### A target Debye temperature among crystals of two elements

To find a Debye temperature of 338.5 K within 30.0 K among 12 crystals of two elements, the candidates are calculated one by one with PBE+D3(BJ) in CP2K 2026.2.

The following table reports the mean nearest-neighbour distance of each candidate from earlier calculations.

```
candidate	mean nearest-neighbour distance (Å)
AlN (zinc blende)	1.890
InP (zinc blende)	2.558
GaP (zinc blende)	2.363
SnS2 (Fd-3m)	2.602
ZnTe (wurtzite)	2.645
AlAs (zinc blende)	2.460
AuSn (NiAs type)	2.839
Tl2Te5 (I4/m)	2.948
SnP (rock salt)	2.777
SrGa3 (Cu3Au type)	3.159
AlN (NiAs type)	2.032
CdS (wurtzite)	2.551
```

Among crystals of two elements, a larger mean nearest-neighbour distance mostly goes with a smaller value of Debye temperature, according to earlier results. The search makes use of this.

The calculation for AlN (NiAs type), taken first, yields 1123.8 K. To bring the value down, the next candidate is Tl2Te5, with a larger mean nearest-neighbour distance of 2.948 Å. Its result is 141.4 K. The last two results, joined by a straight line, point to a mean nearest-neighbour distance of about 2.764 Å. SnP, with 2.777 Å, is the closest remaining candidate and gives 330.3 K. This crystal matches the target 338.5 K, so the search stops here after three runs.